The question is at which biaxial strain in the (0001) plane the mean nearest-neighbour distance of ZnHgSeS (P3m1) reaches 2.4372 Å, within 0.0010 Å. I answered it with LDA calculations in CP2K. Runs are restricted to the following settings: -0.8, 0, +0.8 and +1.6 %.

The first run is at 0 % and gives 2.4238 Å.

So far the value is too low. The next setting follows from the fact that stretching a crystal usually moves its atoms apart, which points to +1.6 %. Its result is 2.4371 Å. That meets the target within the tolerance, and the search ends there.